Here we have 9 crystals that contain arsenic, and we look for one with a shear modulus of 20 GPa, within 1 GPa. The shear modulus is calculated for one candidate at a time with GFN1-xTB in tblite. The table below lists the mean nearest-neighbour distance for each candidate, taken from earlier calculations.

```
candidate    structure  mean nearest-neighbour distance (Å)
Al2GaInAsP3       Pmm2                                2.411
Al3Ga2As4P        Imm2                                2.421
In2AsP            Ama2                                2.590
Al2In5As3P4        R3m                                2.511
Al2Ga4As5P          P1                                2.421
AlGa4As4P           Cm                                2.444
Al2AsP            Ima2                                2.387
Al3As2P         Cmc2_1                                2.383
B4SbAsP2           R3m                                2.013
```

To choose well, we use what earlier results show for crystals that contain arsenic, namely that a larger mean nearest-neighbour distance mostly comes with a lower shear modulus. For Al2GaInAsP3, the first one we try, the shear modulus is 31 GPa. That is too high, so next we try a crystal with a larger mean nearest-neighbour distance: AlGa4As4P, whose mean nearest-neighbour distance is 2.444 Å. It gives 30 GPa. Since the result is too high, the next candidate should have a larger mean nearest-neighbour distance. We take Al2In5As3P4 (2.511 Å) and get 20 GPa. This is the one we were after, with the target of 20 GPa met, and the search ends after three runs.